Which biaxial strain in the (110) plane gives Ag (fcc) a volume per atom of 17.47 Å³, within 0.03 Å³, is the question here, and calculations with MS-B86bl in VASP settle it. Runs are available at -1.5, -0.75, 0, +0.75 and +1.5 % and at no other settings.

A first run at 0 % returns 17.19 Å³.

The search now has a value that is too low. Because stretching a crystal usually gives it more volume, it turns to +1.5 %, and this run produces 17.48 Å³.

This is within the tolerance of the target value, so the search ends.

From an interpolation between the runs, exactly 17.47 Å³ falls at about +1.448 %.